This section determines which pressure brings the maximum zone-centre phonon frequency without LO shift of Ga4PN3 (P-43m) to 556.2 cm⁻¹ within 3.0 cm⁻¹, using PBE in VASP. Calculations are available only at 0, 5, 10 and 15 GPa.

Beginning at 15 GPa, the calculation returns 601.0 cm⁻¹.

A value that is too high at the extreme setting of the range leaves only one direction open. The search continued with 10 GPa and obtained 579.4 cm⁻¹.

A straight line through the last two runs reaches the target at about 4.6 GPa. The nearest available setting is 5 GPa, which gives 556.5 cm⁻¹.

This lies within the tolerance, and the search ends after three runs.

All runs described in this section are collected in the following table, in the order in which they were performed.

| pressure (GPa) | max. phonon at Γ, no LO shift (cm⁻¹) |
|---|---|
| 15 | 601.0 |
| 10 | 579.4 |
| 5 | 556.5 |